At which pressure does the lattice parameter c of GaIn4Sb4As (R-3m) come to 53.85 Å, give or take 0.02 Å? We answer this with PET-OMat-S runs in UPET 0.3.1. The available settings are limited to 0, 0.5, 1 and 2 GPa, and the answer must be sought among these.

Starting point 2 GPa, result 53.51 Å. With the value too low and knowing that pressure usually shortens the lattice parameters, we step over to 0.5 GPa. That run gives 53.84 Å. That is within the tolerance, so the search stops here after two runs.